A value of the biaxial strain in the (010) plane is sought for which B5P3N2 (Imm2) has a mean nearest-neighbour distance of 1.7454 Å, within 0.0010 Å. The mean nearest-neighbour distance is calculated with PBE using SIESTA. No settings other than 0, +1, +2 and +3 % are available for runs.

The initial run is carried out at 0 % and gives 1.7259 Å. So far the value is too low. It is known that stretching a crystal usually moves its atoms apart, and the search is therefore moved to +2 %, where 1.7449 Å results. Agreement with the target within the tolerance is reached, and the search is closed, two runs having been made.